The search described here concerns the pressure at which the mean nearest-neighbour distance of Co4SnP (P-6m2) attains 2.324 Å, allowing a deviation of 0.003 Å. It relies on calculations with MACE-MPA-0, run in MACE. Only the settings 0, 4, 8 and 16 GPa are accessible to calculation.

At 0 GPa, the first run produces a value of 2.378 Å. It is known that pressure usually brings the atoms closer together. As the value at this stage is too high, the search proceeds to 8 GPa, which gives 2.348 Å. A linear estimate based on the last two results places the target near 14.4 GPa. The run is therefore made at 16 GPa, the closest available setting, and yields 2.325 Å. This agrees with the target within the tolerance, so no further calculation is required.